Finding the biaxial strain in the (0001) plane that gives Si3Ge2Sn (P3m1) the volume per atom we want

Suppose we want the volume per atom of Si3Ge2Sn (P3m1) to be 22.739 Å³, give or take 0.060 Å³. What biaxial strain in the (0001) plane is needed? Calculations with LDA, using CP2K, will tell us. Only the following settings are available for the runs: 0, +1.2, +2.4 and +3.6 %.

The first run, at +3.6 %, gives 23.631 Å³.

At the moment the value is too high. It helps to recall that stretching a crystal usually gives it more volume. Following this, we choose +1.2 %, and the result is 22.770 Å³.

This is within the tolerance, so the search ends here.